## Pressure as a control on the lattice parameter c of MgTe (wurtzite)

Our target is a lattice parameter c of 7.409 Å for MgTe (wurtzite), within 0.020 Å. We vary the pressure and calculate each setting with PBE+SOC in VASP. We treat the settings as a discrete list: 0, 1.5, 3 and 6 GPa. A run at any value outside this list is not possible.

A first calculation at 0 GPa gives 7.502 Å. The value so far is too high. Since pressure usually shortens the lattice parameters, we move to 3 GPa, which gives 7.314 Å. The last two runs, joined by a straight line, put the target at about 1.5 GPa. We take 1.5 GPa as the nearest setting and find 7.400 Å. That meets the target: at 1.5 GPa the value is 7.400 Å.